## Dependence of the effective hole mass of Mo2SeS3 (P3m1) on biaxial strain in the (0001) plane

The aim was to find the biaxial strain in the (0001) plane that brings the effective hole mass of Mo2SeS3 (P3m1) to 0.875 mₑ, within 0.020 mₑ. The calculations used PBE+D3(BJ) in GPAW 26.7.0. The accessible settings are restricted to -3, -1.5, 0 and +1.5 %.

The starting point was 0 %, which gave 0.783 mₑ. The result fell short of the target. A second run at −1.5 % was needed to see which way to move, and it gave 0.886 mₑ.

This lies within the tolerance of the target value. No further runs are needed. An interpolation between the runs places the exact value of 0.875 mₑ at about −1.34 %.